Below, the biaxial strain in the (100) plane is varied for Hg2SeS (P-4m2) until its density lies within 0.02 g/cm³ of 8.10 g/cm³. The calculations were done in LAMMPS with Stillinger-Weber. Keep in mind that runs exist for -3.6, -2.4, -1.2 and 0 % only.

At 0 %, the first run gives 8.00 g/cm³.
The value so far is too low. Since stretching a crystal usually lowers its density, the next run moves to −2.4 %, which gives 8.20 g/cm³.
The last two runs, joined by a straight line, point to about −1.2 %. The nearest available setting is −1.2 %. It gives 8.10 g/cm³.
This is within the tolerance, so the search stops here.